The share of S replaced by Se that brings GaCd2AgS4 (I-42m) to a chosen formation energy

The goal is to find the share of S replaced by Se at which the formation energy of GaCd2AgS4 (I-42m) comes to −0.59 eV/atom, give or take 0.01 eV/atom. The tool for this is PBEsol, run in the unnamed code. Runs were possible at a fixed set of values, namely 0, 25, 50, 75 and 100 %.

The search begins at 25 %, which gives −0.56 eV/atom. That is too high. A single run does not show which way to go, so a second run follows at 50 %. It gives −0.53 eV/atom. Drawing a straight line through the last two results points to about 0 %. The closest setting we can use is 0 %. It gives −0.59 eV/atom. This result is close enough to the target of −0.59 eV/atom. The search is over after three runs.

Here are all the runs, in the order they were carried out.

| share replaced (%) | formation energy (eV/atom) |
|---|---|
| 25 | −0.56 |
| 50 | −0.53 |
| 0 | −0.59 |